## WMo3S8 (P-6m2): finding the biaxial strain in the (0001) plane that gives the wanted band gap

Using rVV10 in the unnamed code, I searched for the biaxial strain in the (0001) plane at which WMo3S8 (P-6m2) has a band gap of 0.833 eV, to within 0.006 eV. The available runs cover -2.4, -1.6, -0.8 and 0 % and nothing in between.

At 0 % the result is 0.819 eV. My first run used a setting at one end of the available range, and the value came out too low. That left only the settings on one side. I ran −1.6 % next, and it gave 0.880 eV. The target lies between the results at −1.6 % and 0 %, so I run −0.8 %, between them. It gives 0.848 eV. No available setting hits the target of 0.833 eV within the tolerance. It lies between the results of −0.8 % and 0 %, which are next to each other. Of these two, 0 % comes closest, giving 0.819 eV. By a straight line between them, the target would be reached at about −0.39 %.

Each run discussed in this entry appears in the following table, in the order it was made.

\begin{tabular}{lr}
\hline
strain (\%) & band gap (eV) \\
\hline
0 & 0.819 \\
-1.6 & 0.880 \\
-0.8 & 0.848 \\
\hline
\end{tabular}